The aim is to find the biaxial strain in the (001) plane at which the lattice thermal conductivity at 300 K of Mg2SiO4 (spinel) reaches 28.2 W/(m K), within 0.6 W/(m K). This is determined by calculations with PBEsol in VASP. The admissible settings for a run are limited to -1.6, -0.8, 0, +0.8 and +1.6 %.

At 0 %, the first run yields 31.7 W/(m K). The result exceeds the target, but one run does not indicate the direction of change. A second run at -0.8 % gives 34.5 W/(m K).

Drawing a straight line through the two latest results gives about +1.00 % for the target. The run is made at +0.8 %, the nearest available setting, and yields 27.8 W/(m K). As this is within the tolerance of the target value, no further runs were made. The search required three runs.